Searching crystals of space group C2/m for a chosen band gap

We are looking for a crystal with a band gap of 1.040 eV, within 0.070 eV, among 9 crystals of space group C2/m. The band gap of each candidate is calculated with HSE06@PBE in GPAW 26.7.0, one by one. These calculations start from structures that had already been relaxed with another method, rev-vdW-DF2. Each candidate's mean atomic mass is known in advance, as the table shows:

```json
[
  {"candidate": "CdPbO2", "mean atomic mass (u)": 88},
  {"candidate": "CdSnI4", "mean atomic mass (u)": 123},
  {"candidate": "SnPbBr4", "mean atomic mass (u)": 108},
  {"candidate": "CdSnCl4", "mean atomic mass (u)": 62},
  {"candidate": "CdSnI2Br2", "mean atomic mass (u)": 107},
  {"candidate": "Pb2TeSe", "mean atomic mass (u)": 155},
  {"candidate": "ZnGeO2", "mean atomic mass (u)": 43},
  {"candidate": "GaI", "mean atomic mass (u)": 98},
  {"candidate": "CdSnBr4", "mean atomic mass (u)": 92}
]
```

Previous results give us a rule of thumb for crystals of space group C2/m. When their mean atomic mass is higher, their band gap is mostly smaller, and this guides the choice.

1. CdPbO2 goes first, and its band gap comes out at 2.083 eV.
2. That is too high, so the next pick has a higher mean atomic mass: CdSnI4, at 123 u. It gives 2.242 eV.
3. CdSnI4 breaks the rule of thumb. Its result lies further from the target, which shows that the mean atomic mass alone does not decide the outcome. Since the value is too high, the search moves to a higher mean atomic mass: Pb2TeSe (155 u), giving 1.070 eV.

With this result, the search is over: this is the crystal we wanted, found after three runs.